For Si7Ge9 (Pm), which biaxial strain in the (100) plane gives a mean nearest-neighbour distance of 2.4152 Å within 0.0010 Å? Calculations with CHGNet 0.3.0 in the chgnet package answer this. Runs are possible at -2.4, -1.2, 0, +1.2 and +2.4 % only.

The first run is at 0 %. It gives 2.4122 Å. The last result was too low. The next step follows because stretching a crystal usually moves its atoms apart. It is +2.4 %, which gives 2.4190 Å.

The last two points, joined by a straight line, hit the target near +1.1 %. Next run: +1.2 %. Result: 2.4149 Å. The result is close enough to 2.4152 Å. The search ends here, after three runs.